One of 12 films with (11-20) faces is wanted with an ionisation energy of 5.17 eV, within 0.04 eV. Candidates are calculated one at a time with LDA, using GPAW 26.7.0. Before these calculations, the crystal structures had been relaxed with a different method, PBE. What earlier calculations tell us about the band gap of the candidates is summarised in this table.

```
candidate          crystal structure                    film  band gap (eV)
SnPb2SeS2(11-20)                P3m1                   8.5 Å            1.0
InAlN2(11-20)                    R3m                  10.0 Å            0.8
AlGaPN(11-20)                   P3m1                   5.3 Å            0.9
Ga2SbP(11-20)                      –  8 Å, Sb at the surface            1.0
Ca2Zn2SeS3(11-20)               P3m1                   8.3 Å            2.2
Pb2TeSe(11-20)                  R-3m                   9.0 Å            1.0
LiNbO2(11-20)               P6_3/mmc                   7.3 Å            0.3
AlGaAsN(11-20)                  P3m1                   5.3 Å            0.7
KYF4(11-20)                        –   8 Å, K at the surface            6.3
Si3GeSn2C4(11-20)               P3m1                   3.4 Å            0.8
AlP(11-20)                  wurtzite                  11.7 Å            1.9
ZnSiN2(11-20)                   P3m1                   7.7 Å            1.1
```

Past results for films with (11-20) faces suggest that a larger band gap mostly comes with a higher ionisation energy. The search leans on that tendency when picking candidates. To start with, InAlN2(11-20) is calculated and gives 5.51 eV. That is too high, so the next candidate should have a smaller band gap: LiNbO2(11-20), with 0.3 eV. It gives 3.37 eV. A linear estimate places the target at a band gap of around 0.7 eV, so the next candidate is AlGaAsN(11-20), whose band gap is 0.7 eV. It gives 5.18 eV. This result is close enough to the target of 5.17 eV, which makes this crystal the one sought.